Among 12 crystals that contain arsenic, I want one whose isotopically pure lattice thermal conductivity at 300 K is 50.70 W/(m K), within 2.00 W/(m K). I run PET-OMat-S in UPET, one candidate after another. Known Debye temperatures of the candidates, from earlier calculations:

| candidate | structure | elastic Debye temperature (K) |
|---|---|---|
| AlGaBAs3 | P3m1 | 384.54 |
| AlGa2AsP2 | I-4m2 | 402.91 |
| Al4CdAs4Te | R3m | 305.72 |
| CaMg2As2 | P-3m1 | 372.20 |
| Al2InSb2As | I-4m2 | 255.37 |
| Ga2In2Sb3As | Pmm2 | 215.99 |
| SrMg2AsP | P3m1 | 379.98 |
| Al7As6P | R3m | 400.57 |
| AlBAs2 | P-4m2 | 472.07 |
| In7As6P | R3m | 242.82 |
| AlIn2As2P | Cm | 290.15 |
| GaB2SbAs2 | I-4m2 | 420.14 |

Earlier results for crystals that contain arsenic show that those with a higher Debye temperature mostly have a higher isotopically pure lattice thermal conductivity at 300 K. I use this to choose candidates.

1. Al4CdAs4Te comes first. It gives 8.12 W/(m K).
2. Too low a result was obtained, and the next candidate, AlBAs2, was picked for its higher Debye temperature of 472.07 K. Its result is 76.75 W/(m K).
3. Linear estimate: the target lies near a Debye temperature of 408.93 K. The closest remaining candidate is AlGa2AsP2 (402.91 K), which gives 25.58 W/(m K).
4. A linear estimate gives a Debye temperature of about 436.86 K. Among the remaining candidates, GaB2SbAs2 is closest with 420.14 K. It gives 50.60 W/(m K).

GaB2SbAs2 reaches 50.60 W/(m K), close enough to 50.70 W/(m K), after four runs.